Which of 13 crystals of three elements has a band gap of 2.14 eV, within 0.10 eV? We compute the band gap one candidate at a time with LDA in GPAW 26.7.0. The geometries come from an earlier PBE relaxation.

Known values of the mean atomic mass for the candidates:

```
candidate,structure,mean atomic mass (u)
Al3InO6,Cm,29.2
ScBiN2,C2/m,70.5
NaNbO3,cubic perovskite,32.8
Ti3P2Te3,P-62m,73.5
AlCo2Ir,P4/mmm,84.3
Zn3Te2Se,Imm2,88.4
HfTaC2,P-6m2,95.9
Al2GaN3,Cm,27.6
NbWO5,I4mm,51.0
Ti2Si3C5,P3m1,24.0
Mn2TeSe,P3m1,79.1
Ga2SbAs,R3m,84.0
AlGaO3,R-3,28.9
```

The choice is guided by earlier results for crystals of three elements: where the mean atomic mass is higher, the band gap is mostly smaller.

1. We start with AlGaO3, which gives 3.70 eV.
2. Too high. Next is NbWO5, with the higher mean atomic mass of 51.0 u, giving 0.00 eV.
3. A linear estimate from the last two results points to a mean atomic mass near 38.2 u, so we take NaNbO3 (32.8 u), the nearest remaining, and get 1.55 eV.
4. Since the value is too low, we pick Al3InO6 with its lower mean atomic mass (29.2 u) and obtain 2.43 eV.

The search ends without a match. The results so far and the search rule put the wanted mean atomic mass between 29.2 u and 32.8 u, and no untried candidate falls in that range. The closest result was that of Al3InO6, at 2.43 eV.